We looked for a crystal with a maximum zone-centre phonon frequency without LO shift of 198.3 cm⁻¹, within 5.0 cm⁻¹, among 12 crystals of the CdI2 type that contain tellurium. Each candidate was calculated in turn with PBE+D3(BJ) in VASP 6.6.1. The values of the mean atomic mass, known in advance for each candidate, are collected below.

| candidate | mean atomic mass (u) |
|---|---|
| ZrTe2 | 115 |
| HfTe2 | 145 |
| IrTe2 | 149 |
| PtTe2 | 150 |
| NiTe2 | 105 |
| RhTe2 | 119 |
| PdTe2 | 121 |
| NbTe2 | 116 |
| SiTe2 | 94 |
| TiTe2 | 101 |
| SnTe2 | 125 |
| VTe2 | 102 |

Earlier results for crystals of the CdI2 type that contain tellurium had shown that those with a higher mean atomic mass mostly had a lower maximum zone-centre phonon frequency without LO shift, and this guided the choice. Starting with NiTe2, the calculation gave 222.0 cm⁻¹. Too high a value led to ZrTe2, whose mean atomic mass of 115 u was higher. The calculation gave 224.4 cm⁻¹. Against expectation, the result for ZrTe2 lay further from the target, showing that the mean atomic mass was not all that counted. Further candidates followed. Since the result was too high, the search moved to SnTe2, a crystal with a higher mean atomic mass of 125 u. Its value was 146.3 cm⁻¹. A straight line through the last two results put the target at a mean atomic mass of about 118 u. Of the candidates left, RhTe2 came nearest, at 119 u, and it gave 197.4 cm⁻¹. It was thus the crystal that had been looked for, with a result matching the target of 198.3 cm⁻¹.